# Choosing the thickness of a film with (110) faces for a set net spin moment per atom in FeNi (P4/mmm)

The question is which thickness of a film with (110) faces brings the net spin moment per atom of FeNi (P4/mmm) to 1.68 μB within 0.01 μB. It is answered by runs with AM05 in SIESTA 5.4.2. Runs are possible only at 3.5, 5.2, 7 and 8.7 Å.

A first calculation at 5.2 Å yields 1.71 μB.

The value is above the target. With one point the direction is unknown. A second run at 7 Å gives 1.70 μB.

The last step went the right way, but not far enough. The next run goes further, to 8.7 Å. It gives 1.68 μB.

The result is close enough to the target. No further runs are needed.